The search covers 12 crystals that contain gallium, and ends when a candidate with a band gap of 0.225 eV, within 0.040 eV, is found. Each LDA calculation is done in SIESTA.

The candidates and their mean nearest-neighbour distance, taken from earlier calculations, are shown below.

| candidate | structure | mean nearest-neighbour distance (Å) |
|---|---|---|
| Ga4As3P | Amm2 | 2.40 |
| Ga2InAsP2 | Imm2 | 2.39 |
| GaInSe2 | P6_3mc | 2.55 |
| GaAs | NiAs type | 2.66 |
| Ga3InSe2S2 | P3m1 | 2.44 |
| AlGaSbP | Pmm2 | 2.45 |
| GaAlN2 | Pmn2_1 | 1.89 |
| Al2Ga2SbN3 | Cm | 1.98 |
| GaTe | P-6m2 | 2.54 |
| Ga3InSbAs3 | Cm | 2.49 |
| Ga5SbTe7Se2 | P3m1 | 2.77 |
| Ga2SbP | I-42d | 2.43 |

Earlier results for crystals that contain gallium show that those with a larger mean nearest-neighbour distance mostly have a smaller band gap, which guides the choice of candidate.

1. The search starts with Ga2InAsP2, which gives 0.710 eV.
2. This is too high, so a crystal with a larger mean nearest-neighbour distance is tried next: GaTe, whose mean nearest-neighbour distance is 2.54 Å. It gives 0.237 eV.

That matches the target of 0.225 eV, and the search stops after two runs.